The task is to find, among 8 sheets that contain hydrogen, a crystal whose ionisation energy is 5.99 eV to within 0.05 eV. I run HSE06@PBE calculations in GPAW 26.7.0 for one candidate after another. The crystal structures used here had already been relaxed with PBEsol.

Earlier calculations give the band gap of each candidate, listed in the table below.

<table>
<tr><th>candidate</th><th>band gap (eV)</th></tr>
<tr><td>Na2SnH6S6</td><td>3.83</td></tr>
<tr><td>AlHS2</td><td>2.90</td></tr>
<tr><td>Na2SnH6Se6</td><td>2.87</td></tr>
<tr><td>AlHO2</td><td>5.92</td></tr>
<tr><td>CdH2O2</td><td>3.86</td></tr>
<tr><td>AlHSO</td><td>4.59</td></tr>
<tr><td>Mg2H2O3</td><td>4.23</td></tr>
<tr><td>Na2SnH6O6</td><td>5.70</td></tr>
</table>

I choose the next candidate using a trend from earlier results: in sheets that contain hydrogen, a larger band gap mostly comes with a higher ionisation energy. I start with AlHSO, whose ionisation energy comes out as 6.37 eV. That is too high, so I turn to a crystal with a smaller band gap: Na2SnH6S6, whose band gap is 3.83 eV. It gives 6.45 eV. The rule of thumb fails for Na2SnH6S6: its result lies further from the target. So the band gap is only part of the picture, and I keep searching. Since the value is too high, I choose a crystal with a smaller band gap, namely AlHS2 at 2.90 eV. Its result is 6.00 eV. That matches the target of 5.99 eV, and I stop after three runs.